My question here is simple: what biaxial strain in the (010) plane brings the maximum zone-centre phonon frequency without LO shift of Cu2AuPd6Sn3 (Pmmm) to 203.1 cm⁻¹, give or take 0.6 cm⁻¹? To find out, I ran PBEsol calculations in the unnamed plane-wave code. The settings available to me were limited to -2.25, -1.5, -0.75 and 0 %.

My first run, at −2.25 %, gives 215.4 cm⁻¹. At the edge of the available range, the first setting gives a value above the target. The search is thus restricted to one side. Setting −0.75 % is tried next and yields 206.7 cm⁻¹. A straight line through the last two runs reaches the target at about −0.13 %. The nearest setting available is 0 %, and it gives 203.2 cm⁻¹. That is close enough to the target of 203.1 cm⁻¹, so the search ends after three runs.